### Which value of the pressure gives AlIn3Cu4O8 (P2/m) the wanted lattice parameter b

At which pressure does the lattice parameter b of AlIn3Cu4O8 (P2/m) come to 3.183 Å, within 0.003 Å? We answered this with PBEsol calculations in VASP 6.6.1. Only 0, 2, 4 and 6 GPa are available as settings for the runs.

Starting at 6 GPa, we obtain 3.119 Å. The current result is too low. Because pressure usually shortens the lattice parameters, the search moved to 2 GPa, which gave 3.160 Å. From a straight line through the last two results, the target lies at about −0.2 GPa. At 0 GPa, the closest setting, the value is 3.182 Å. This meets the target within the tolerance. The search required three runs.